I am searching 12 crystals that contain nickel for a density of 4.2 g/cm³, within 0.2 g/cm³, calculating one candidate at a time with r2SCAN in the unnamed plane-wave code. Known beforehand for all candidates: the mean atomic mass, as follows.

```
candidate	structure	mean atomic mass (u)
HfNi2Si2	I4/mmm	70
TaNi	P4/nmm	120
InNi3N	Pm-3m	61
ZnBe6Ni	R-3m	22
TaNi2Si2	I4/mmm	71
AlNiCu	Imma	50
CoNi2RuSi8	R-3m	42
NiSi	Pnma	43
Al6NiCuPt2	P3m1	67
Ni3PdGe4	Cc	72
NiCuAgSn	P2_1/m	87
Al5Co2NiIr2	P2/m	70
```

Among crystals that contain nickel, a higher mean atomic mass has mostly gone with a higher density in earlier results, so I let that guide the choice. Starting with Ni3PdGe4, I get a density of 8.5 g/cm³. The result is above the target, so I picked ZnBe6Ni, with a lower mean atomic mass of 22 u. Result: 4.2 g/cm³. This is within tolerance, so the search ends here after two runs.